# Finding the shear strain between [110] and [001] at which BP (zinc blende) reaches a target band gap

The question addressed is which shear strain between [110] and [001] gives BP (zinc blende) a band gap of 1.203 eV to within 0.010 eV. The answer comes from a series of revPBE calculations in FLEUR. Before these calculations, the crystal structures had been relaxed with a different method, PBEsol. Runs are possible only at the following settings: 0, +1.12, +2.25 and +3.38 %.

The search begins at 0 %, where the calculation gives 1.240 eV.
With the starting setting at the edge of what is available and its result above the target, the search can only proceed in one direction. It moves to +1.12 %, where the calculation returns 1.182 eV.
Because the results for the neighbouring settings 0 % and +1.12 % bracket the target of 1.203 eV without either lying within the tolerance, no setting is selected. The nearer one is +1.12 %, which gives 1.182 eV. A straight line through both results meets the target at approximately +0.7 %.